Matching a target band gap in NaLiNb2O6 (R3) by varying the pressure

The task is set for NaLiNb2O6 (R3). At which pressure does its band gap come to 3.25 eV, within 0.01 eV? Calculations with revPBE in Quantum ESPRESSO 7.5 are used to answer this. Before these calculations, the structures had been relaxed with PBEsol. The runs are limited to 0, 2, 4 and 8 GPa.

A first run at 0 GPa gives 3.21 eV.

Too low a value was returned by the first run. That run had been made at an extreme setting. For this reason the remaining candidates all lie on one side, and 4 GPa is taken next. The result is 3.25 eV. The result is close enough to 3.25 eV, and the search is complete.